Which biaxial strain in the (111) plane gives HgSe (zinc blende) a density of 8.48 g/cm³, within 0.02 g/cm³? We find out by calculation with PBEsol+D3(BJ)-ATM in the unnamed code. Only the settings -2.4, -1.2, 0, +1.2 and +2.4 % are open to us.

The first run, at 0 %, gives 8.28 g/cm³.

At this point the value is too low. A known fact helps here: stretching a crystal usually lowers its density. It points the search toward -1.2 %. The value for -1.2 % is 8.38 g/cm³.

A straight line through the last two runs reaches the target at about -2.4 %. The nearest available setting is -2.4 %. It gives 8.48 g/cm³.

That result is close enough to the target of 8.48 g/cm³. The search stops here.